## Adjusting strain along [010] under uniaxial stress to reach a given Fermi velocity in ZrNbNi2 (Pm)

At which strain along [010] under uniaxial stress does ZrNbNi2 (Pm) have a Fermi velocity of 1.980 ×10⁵ m/s, within 0.010 ×10⁵ m/s? This is determined with PBEsol calculations in SIESTA. Permitted settings for the runs are -3.6, -2.4, -1.2 and 0 %. Intermediate values are not available.

A first calculation at 0 % yields 1.872 ×10⁵ m/s.

The opening run at the end of the available range fell short of the target. With one side excluded, −2.4 % is tried next. It gives 1.986 ×10⁵ m/s.

This is close enough to 1.980 ×10⁵ m/s. The search is complete.